The goal is a work function of 4.4 eV, within 0.1 eV, found among 14 films that contain niobium. The work function of each candidate is calculated in turn with PBEsol in Quantum ESPRESSO 7.5. For reference, the table below gives the mean nearest-neighbour distance of the candidates, taken from earlier calculations.

```
candidate        crystal structure                     film  mean nearest-neighbour distance (Å)
NbMoN2(11-20)                P-6m2                    8.8 Å                                2.085
Ta3Nb2B5(001)                    –   8 Å, Nb at the surface                                2.058
Nb2CN(100)                    Imm2                    8.9 Å                                2.137
NbVN2(11-20)                  P3m1                    4.6 Å                                1.881
Ti2NbAl3(10-10)              P-3m1                    7.8 Å                                2.651
Nb3Au2(001)                 I4/mmm                   22.7 Å                                2.819
NbN(11-20)                 WC type                   13.2 Å                                2.167
NbGeSb(100)                 P4/nmm                    5.5 Å                                2.716
TaNb3N4(100)                  Imm2                    7.4 Å                                2.091
Ti3Nb2N5(001)                 Immm                   22.8 Å                                2.094
NbAl2(001)                       –  12 Å, Nb at the surface                                2.810
Nb3VN4(11-20)                P-6m2                    7.3 Å                                2.046
HfTiNbC3(110)                 I4mm                    8.9 Å                                2.145
NbWC2(110)                  P4/mmm                    6.6 Å                                2.122
```

Among films that contain niobium, a larger mean nearest-neighbour distance has mostly gone with a larger work function in earlier results. That guides the choice here. The first candidate is NbN(11-20). Its work function comes out at 4.1 eV. That is below the target. A crystal with a larger mean nearest-neighbour distance should help, so Ti2NbAl3(10-10) (2.651 Å) is next, giving 4.1 eV. The value falls short, so we pick Nb3Au2(001), with a larger mean nearest-neighbour distance of 2.819 Å. Its result is 4.9 eV. Drawing a straight line through the last two results, the target should lie near a mean nearest-neighbour distance of 2.714 Å. The closest remaining candidate is NbGeSb(100) (2.716 Å), which gave 4.4 eV. That fits the target of 4.4 eV. The crystal is found after four runs.